The aim is to find the biaxial strain in the (0001) plane at which the density of Al3AsP2 (P3m1) reaches 2.93 g/cm³, within 0.01 g/cm³. This is determined with revPBE+D3(BJ) calculations in CP2K 2026.2. Runs are available at 0, +0.8, +1.6 and +2.4 % and at no intermediate or further settings.

A first run at +1.6 % results in 2.87 g/cm³. Because stretching a crystal usually lowers its density, a value that is too low indicates which side to search. The next setting was 0 %, and the result was 2.94 g/cm³. This meets the target within the tolerance. The search stops here, with two runs made in total. The interpolated setting that gives exactly 2.93 g/cm³ is about +0.229 %.